Which of 11 crystals that contain cadmium has a minimum direct gap of 1.3 eV, within 0.1 eV? The minimum direct gap is calculated with PBE in VASP, one candidate at a time.

Earlier calculations give the volume per atom of each candidate, as listed below.

| candidate | structure | volume per atom (Å³) |
|---|---|---|
| Cd4Bi6ICl | C2 | 37.296 |
| Mg2ZnCdSe4 | Pm | 26.767 |
| HfAl2CdO6 | P-3m1 | 11.501 |
| Zn5Cd2Te6S | R3m | 29.981 |
| CdSnO3 | Cm | 13.289 |
| Cd2Sn3O8 | C2/m | 14.295 |
| SrCd2P2 | P-3m1 | 24.368 |
| Cd5SeS4 | R3m | 26.811 |
| HfCd2SiN4 | Pc | 14.000 |
| CdPdO2 | Pmna | 14.606 |
| Mg3CdO4 | Cm | 13.316 |

For crystals that contain cadmium, earlier results show that the minimum direct gap is mostly smaller when the volume per atom is larger, so the next candidate is chosen with that in mind.

The first calculation, for HfCd2SiN4, gives 1.7 eV. Since the value is too high, SrCd2P2 follows, with its larger volume per atom of 24.368 Å³. The result is 0.7 eV. Since the value is too low, CdPdO2 follows, with its smaller volume per atom of 14.606 Å³. The result is 0.9 eV. Too low, so the search moves to a smaller volume per atom. Cd2Sn3O8, at 14.295 Å³, gives 1.1 eV. The results and the rule behind the search point to a volume per atom between 14.000 Å³ and 14.295 Å³, and none of the untried candidates lies within that range. Of the crystals computed in four runs, Cd2Sn3O8 came closest, at 1.1 eV.